We calculate the electron mean free path at 300 K of Rh (fcc) with r2SCAN in the unnamed plane-wave code at several values of the biaxial strain in the (001) plane, and stop when it reaches 8.16 nm within 0.04 nm. At present the workflow accepts just the settings -1.6, -0.8, 0, +0.8 and +1.6 %.

The first result is 8.27 nm, at −1.6 %. At the outermost setting the first run gives a value that is too high. The remaining candidates all lie on one side, and the next run, with 0 %, gives 7.80 nm. With the target bracketed by −1.6 % and 0 %, we choose −0.8 % next and obtain 8.07 nm. Between −1.6 % and −0.8 %, which sit next to each other among the available settings, the result crosses 8.16 nm without either run landing within the tolerance. The search reports −0.8 % as the closest, at 8.07 nm. Linear interpolation gives about −1.16 %.